The target is a density of 5.954 g/cm³ for VMo3Se4S4 (P3m1), within 0.007 g/cm³, and the setting to find is the biaxial strain in the (0001) plane. The runs used PBE+D3(BJ) in VASP. The available settings for runs are -0.5, 0, +0.5 and +1 %, and no others.

The first setting is 0 %. The result is 5.908 g/cm³. The value so far is too low. Since stretching a crystal usually lowers its density, the next run was -0.5 %, which gave 5.956 g/cm³. This lies within the tolerance of the target, which ends the search.